**Finding the biaxial strain in the (100) plane at which ZnCdO2 (P-4m2) reaches a chosen in-plane stress**

For ZnCdO2 (P-4m2), we look for the biaxial strain in the (100) plane at which the in-plane stress comes to −0.8 GPa, allowing a deviation of 0.2 GPa. Each run uses PBEsol+SOC in the unnamed plane-wave code. Calculations are available only at the following settings: -1, -0.5, +0.5 and +1 %.

A first calculation at −1 % returns −1.6 GPa.

The value so far is too low. Because more stretching needs more tensile stress, the next setting should lie on the side this indicates, so we try −0.5 %. It gives −0.8 GPa. That value lies close enough to the target of −0.8 GPa, and the search stops after two runs.